For HfSi2 (Cmcm), we search for the thickness of a film with (001) faces that brings the density of states near the Fermi level to 0.441 states/eV per atom, allowing a deviation of 0.020 states/eV per atom. All runs use PBEsol in VASP 6.6.1. Only the following settings are available for runs: 3.6, 5.5, 7.3 and 9.1 Å.

We begin at 9.1 Å and obtain 0.293 states/eV per atom.

An initial calculation at the limit of the range gave a value below the target. Only settings in one direction are therefore left, and 5.5 Å follows with 0.448 states/eV per atom.

That is within the tolerance, and the search is complete.